Which biaxial strain in the (100) plane gives BaSrZr2O6 (Amm2) the effective electron mass I wanted

The question is at which biaxial strain in the (100) plane the effective electron mass of BaSrZr2O6 (Amm2) reaches 0.474 mₑ, within 0.002 mₑ. I answered it with PBEsol calculations in VASP. My runs are limited to -3, -1.5, 0, +1.5 and +3 %, with nothing in between.

I started at -1.5 % and got 0.479 mₑ.

The value is above the target, and with a single point I can't tell the direction, so I tried +1.5 % next, which gives 0.618 mₑ.

The change moved away from the target, so the next run was at -3 %, in the other direction, which gives 0.473 mₑ.

That falls inside the tolerance, and the search took three runs in total.